**Finding a crystal with a given minimum direct gap among crystals that contain oxygen**

Target minimum direct gap 5.46 eV, tolerance 0.10 eV, among 12 crystals that contain oxygen. Calculations one candidate at a time, r2SCAN+rVV10 in VASP 6.6.1. Formation energy of each candidate, from earlier calculations:

```
candidate          formation energy (eV/atom)
NbSn2BiO6 (R3)                         -1.853
SO2 (Aea2)                             -1.152
MgGeO3 (P4mm)                          -2.126
Ca3GeO (Pm-3m)                         -1.773
HfO2 (CdI2 type)                       -3.672
SrSnO3 (P6_3mc)                        -2.282
LaAl2BiO6 (P-3m1)                      -2.792
Sn2OF2 (C2/m)                          -2.055
TaPb2BiO6 (Pmm2)                       -1.898
K2TaNbO6 (C2)                          -2.807
LaYAl2O6 (Imm2)                        -3.738
WO3 (P4/ncc)                           -2.284
```

The choice of candidate relies on earlier results for crystals that contain oxygen, in which a higher formation energy mostly came with a smaller minimum direct gap.

1. Run 1: Sn2OF2. Result 2.70 eV.
2. Since the value is below the target, HfO2 follows, with its lower formation energy of -3.672 eV/atom. It gives 5.48 eV.

That matches the target within tolerance. The search ends with this crystal.